### Volume per atom of ZrW2 (cubic Laves) as a function of biaxial strain in the (001) plane

At which biaxial strain in the (001) plane does the volume per atom of ZrW2 (cubic Laves) come to 18.76 Å³, within 0.02 Å³? Runs with PET-MAD-S 1.6 in UPET 0.3.1 were made to find out. The set of settings was fixed in advance at 0, +0.75, +1.5 and +2.25 %, so runs could be made at these values only.

The run at 0 % came first and gave 18.62 Å³. The next setting, +1.5 %, was chosen on the side indicated by the fact that stretching a crystal usually gives it more volume, as the value so far was too low. It gave 18.93 Å³.

A linear estimate from the last two runs put the target at about +0.68 %. The run was made at +0.75 %, the nearest available, and gave 18.77 Å³. The value lay within the tolerance, which ended the search.

A record of all runs, in the order in which they were performed, is given below.

```
strain (%)	volume per atom (Å³)
0	18.62
1.5	18.93
0.75	18.77
```